## Pressure as a control on the volume per atom of GeBiSbSe4 (I-4m2)

At which pressure would the volume per atom of GeBiSbSe4 (I-4m2) come to 25.187 Å³, within 0.100 Å³? We answered this with LDA runs in CP2K. The search was limited to the settings for which runs were possible, namely 0, 1.5, 3, 4.5 and 6 GPa.

Starting at 0 GPa, we obtained 25.865 Å³. The result so far was too high. It is known that pressure lowers the volume per atom, so 3 GPa was chosen next and gave 24.694 Å³. A straight line through the last two runs reached the target at about 1.7 GPa. The nearest available setting was 1.5 GPa, which gave 25.244 Å³. It was within the tolerance, so the search stopped there.